Task: tune the biaxial strain in the (001) plane until InP (zinc blende) has a density of 4.821 g/cm³, within 0.006 g/cm³. All runs are Vashishta in LAMMPS 22 Jul 2025. The available settings are limited to -1.5, -0.75, 0, +0.75 and +1.5 %, and the answer must be sought among these.

We started at 0 % and got 4.792 g/cm³. With the value too low and knowing that stretching a crystal usually lowers its density, we step over to −0.75 %. That run gives 4.824 g/cm³. That is within the tolerance, so the search stops here after two runs. Between the runs, interpolation gives about −0.680 % for exactly 4.821 g/cm³.